Finding the biaxial strain in the (0001) plane that gives Al5As3P2 (R3m) a wanted density

We want the density of Al5As3P2 (R3m) to come to 3.23 g/cm³, within 0.01 g/cm³, by changing the biaxial strain in the (0001) plane. Calculations with r2SCAN in VASP show when it does. Keep in mind that runs can be done at -1, -0.5, 0, +0.5 and +1 % and nowhere in between.

At 0 %, the first result is 3.20 g/cm³. The current value is too low. Since stretching a crystal usually lowers its density, we choose -0.5 %, and the result is 3.23 g/cm³. The result is within the tolerance, so no more runs are needed. The search took two runs.